A search among crystals that contain aluminium for a prescribed density

The question addressed is which of 14 crystals that contain aluminium reaches a density of 5.06 g/cm³, within 0.30 g/cm³. The density is obtained candidate by candidate from LDA calculations in SIESTA 5.4.2.

The candidates are listed below together with their mean atomic mass, which is known beforehand.

| candidate | structure | mean atomic mass (u) |
|---|---|---|
| ZnAlCd | P4mm | 68.26 |
| Al2AuPd | Heusler | 89.34 |
| GaAlN2 | R-3m | 31.18 |
| AlGaS3 | R32 | 38.58 |
| Al2GaIn3Sb6 | Cm | 99.89 |
| TaAlMoC | P6_3mc | 78.97 |
| ZnAl2S4 | spinel | 35.37 |
| Ga3AlAs4 | R3m | 66.98 |
| NaAlO2 | R-3m | 20.49 |
| Ti2AlCuO6 | P4/mmm | 28.23 |
| Al2SeS | R3m | 41.25 |
| Li2AlPt | F-43m | 58.99 |
| Al2S3 | P-3m1 | 30.03 |
| AlIn3As2N2 | C2 | 68.66 |

Among crystals that contain aluminium, a higher mean atomic mass has in earlier results mostly gone with a higher density, and the selection is guided accordingly.

1. For Al2S3, the first candidate, the density comes out as 2.78 g/cm³.
2. The value is below the target. A higher mean atomic mass is therefore sought, and Ga3AlAs4 (66.98 u) is calculated next, giving 4.96 g/cm³.

This result matches the target within the tolerance, so the crystal is the one being looked for. The search required two runs.